At which biaxial strain in the (0001) plane does CdS (P3m1) have a volume per atom of 25.2 Å³? We accept a deviation of 0.1 Å³. The calculations use PET-OMat-S in UPET. Pick the setting from this list: -3, -1.5, 0, +1.5 and +3 %. Other values cannot be run.

The first run is at 0 %. It gives 26.1 Å³. So far the result is too high. We use a known fact here: stretching a crystal usually gives it more volume. This points to -1.5 %, which gives 25.7 Å³. A straight line through the last two runs reaches the target at about -3.4 %. The nearest available setting is -3 %. It gives 25.2 Å³. This is within the tolerance, so the search ends.